Among 9 crystals of space group P-3m1, which one has a maximum zone-centre phonon frequency without LO shift of 3749 cm⁻¹ to within 20 cm⁻¹? I find out by calculating candidates one by one with r2SCAN+rVV10, in VASP 6.6.1.

The mean atomic mass of each candidate is already known and is listed below.

\begin{tabular}{lr}
\hline
candidate & mean atomic mass (u) \\
\hline
Ge2Sb2Te5 & 114.1 \\
GaInSe2 & 85.6 \\
Pb2Bi2Se5 & 136.4 \\
ZrHfSe2S2 & 82.0 \\
PtSnS4 & 73.7 \\
Ce2TiO6 & 47.1 \\
GaInS2 & 62.2 \\
HfSnS4 & 70.9 \\
NiH2O2 & 18.5 \\
\hline
\end{tabular}

The choice is guided by a trend seen earlier for crystals of space group P-3m1. Where the mean atomic mass is higher, the maximum zone-centre phonon frequency without LO shift is mostly lower.

1. The first candidate is HfSnS4, and its maximum zone-centre phonon frequency without LO shift comes out as 361 cm⁻¹.
2. That is too low, so I turn to a crystal with a lower mean atomic mass: NiH2O2, whose mean atomic mass is 18.5 u. It gives 3752 cm⁻¹.

This crystal meets the target of 3749 cm⁻¹, so the search ends here.